**Picking a crystal by effective hole mass from among crystals that contain tin**

Let's find a crystal among 13 crystals that contain tin whose effective hole mass is 0.61 mₑ, within 0.02 mₑ. We run GPAW with GLLB-SC on one candidate at a time. Before any of this, the structures had already been relaxed with r2SCAN+D3(BJ).

Earlier calculations give us the minimum direct gap of every candidate, as listed here:

| candidate | structure | minimum direct gap (eV) |
|---|---|---|
| SnSeS | C2/m | 1.9 |
| Sn2Se3S | P-3m1 | 1.7 |
| SnSeS | Pm | 1.7 |
| SnSeS | P3m1 | 2.3 |
| GeSnSe3S | P3m1 | 0.9 |
| SnS2 | P6_3mc | 2.7 |
| Sn3Se4S2 | P-1 | 1.8 |
| ZrSnSe2S2 | P3m1 | 2.0 |
| GeSn3Se4S4 | P-3m1 | 0.9 |
| ZnSn5O6 | Pmm2 | 1.8 |
| Sn3Se2S4 | P-1 | 2.2 |
| SiSn3Se4S4 | P-3m1 | 1.5 |
| GeSnSe2S2 | C2/m | 0.9 |

We can use a trend from earlier results: among crystals that contain tin, the minimum direct gap and the effective hole mass mostly rise together. So when the effective hole mass should be larger, we pick a candidate whose minimum direct gap is larger.

First up is Sn3Se2S4, with an effective hole mass of 0.90 mₑ. Too high. Sn2Se3S, whose minimum direct gap is 1.7 eV, is smaller in minimum direct gap and gives 0.60 mₑ. This result is close enough to 0.61 mₑ, which makes it the crystal we were after.